We look for the shear strain between [100] and [001] at which TaWN2 (Imm2) has a Fermi velocity of 5.377 ×10⁵ m/s, within 0.004 ×10⁵ m/s. The runs use PBEsol in FLEUR. The structures were relaxed beforehand with PBE. The available settings are 0, +2.25, +4.5 and +6.75 %. No other settings can be run.

Starting at 0 % yields 5.413 ×10⁵ m/s.

After a first run at the end of the range that came out too high, only one direction is left. +4.5 % gives 5.379 ×10⁵ m/s. At +4.5 %, the value is 5.379 ×10⁵ m/s, close enough to 5.377 ×10⁵ m/s. Total: two runs.